# The biaxial strain in the (100) plane at which Sr2TaInO6 (C2/m) reaches a given density

Target: a density of 6.64 g/cm³ for Sr2TaInO6 (C2/m), within 0.01 g/cm³. Variable: biaxial strain in the (100) plane. Method: PBE in GPAW 26.7.0. Only the following settings are available: 0, +1, +2 and +3 %.

The search begins at +1 %, with a result of 6.72 g/cm³. Because stretching a crystal usually lowers its density and the current value is too high, the next setting to try is +3 %. This yields 6.55 g/cm³. From the last two runs, a straight line puts the target at about +1.9 %. At +2 % the value is 6.64 g/cm³. The target was 6.64 g/cm³. This result is within the tolerance, so the search ends.